We look for the strain along [001] under uniaxial stress at which AlGa3PN3 (Cm) has a volume per atom of 13.007 Å³, within 0.010 Å³, and run PBEsol calculations in VASP to find it. Only -3, -2, -1 and 0 % are available as settings for the runs.

Starting at −3 %, we obtain 12.933 Å³. With the value too low, we turn to −2 %, because stretching a crystal usually gives it more volume. This run gives 13.005 Å³. The result falls within the tolerance, and we stop after two runs.